# A screen of crystals of space group Pm that contain oxygen for a given density

Target: a density of 5.9 g/cm³ ± 0.1 g/cm³, sought among 12 crystals of space group Pm that contain oxygen. Each candidate is a separate PET-OMat-S calculation in UPET. Known values of mean atomic mass for all candidates:

```
candidate  mean atomic mass (u)
MgSnO2                     43.8
La3LuO6                    68.8
TaV2BiO10                  46.6
Zn3CdSO3                   48.6
Hf2SiSnO8                  52.6
La2LuAlO6                  57.6
SrEuO2                     67.9
MgCu3O4                    34.9
Hf2SiPbO8                  60.0
MgCdCu2O4                  41.0
ZrWO5                      50.7
Hf2SiGeO8                  48.8
```

The choice was guided by earlier results for crystals of space group Pm that contain oxygen: where the mean atomic mass is higher, the density is mostly higher as well.

First candidate: Zn3CdSO3, 5.2 g/cm³. To bring the value up, a candidate with a higher mean atomic mass is needed. Hf2SiSnO8, whose mean atomic mass is 52.6 u, gives 7.6 g/cm³. On a linear estimate the target corresponds to a mean atomic mass of about 49.8 u. Among those left, ZrWO5 lies closest with 50.7 u. Its result is 5.9 g/cm³. ZrWO5 meets the target with 5.9 g/cm³, after three runs.